**Strain along [001] under uniaxial stress as a means of setting the density of NiCu5Sn2 (Pmm2)**

Calculations with LDA in CP2K 2026.2 are used to locate the strain along [001] under uniaxial stress at which the density of NiCu5Sn2 (Pmm2) reaches 9.561 g/cm³ to within 0.005 g/cm³. Runs are limited to -1.2, 0, +1.2 and +2.4 %, and no intermediate settings are available.

At 0 %, the starting point, the result is 9.638 g/cm³.

Physically, stretching a crystal usually lowers its density. As the value so far is too high, the next run was made with +1.2 %, which yields 9.602 g/cm³.

Drawing a straight line through the two most recent points gives about +2.6 % for the target. The closest setting we can use is +2.4 %, and it yields 9.564 g/cm³.

The deviation from the target is now within the tolerance. In all, three runs were made.